The task was to find the strain along [001] under uniaxial stress that brought the volume per atom of Bi2SeO2 (I4/mmm) to 18.249 Å³, within 0.010 Å³. Calculations were done with PBE+D3(BJ) in Quantum ESPRESSO 7.5. Runs were possible only at -2.4, -1.6, -0.8 and 0 %.

Starting at 0 %, we obtained 18.418 Å³. -1.6 % came next and gave 18.242 Å³. It was chosen because the value had been too high and stretching a crystal usually gives it more volume. This was within the tolerance, and the search ended after two runs.